Which strain along [010] under uniaxial stress gives Au2PbSbP (Amm2) a volume per atom of 25.65 Å³, within 0.03 Å³? Runs with PBEsol in the unnamed code are used to find it. Runs are available only at 0, +1.2, +2.4 and +3.6 %.

The first run, at +3.6 %, gives 25.86 Å³. The last result was too high. The next setting was chosen on the side indicated by a known effect. That effect is that stretching a crystal usually gives it more volume. With +1.2 %, the value is 25.42 Å³.

The last two runs, joined by a straight line, point to about +2.5 %. The next run is at +2.4 %, the nearest setting. It gives 25.65 Å³. This is within the tolerance of the target, so the search stops.